Our target is a strain normal to the plane of 1.63 % for Fe4Co3Pt (P4/mmm), within 0.30 %, and the setting to vary is the biaxial strain in the (100) plane. Each run is a PET-OMat-S calculation in UPET 0.3.1. The calculations can only be run at a fixed set of settings, however: -2, -1, +1 and +2 %.

Starting at −2 %, we obtain 3.74 %.

So far the value is too high. Since a crystal that is stretched in a plane usually gets thinner across it, the next setting to try is −1 %, which gives 1.82 %.

That is within the tolerance, so the search stops here.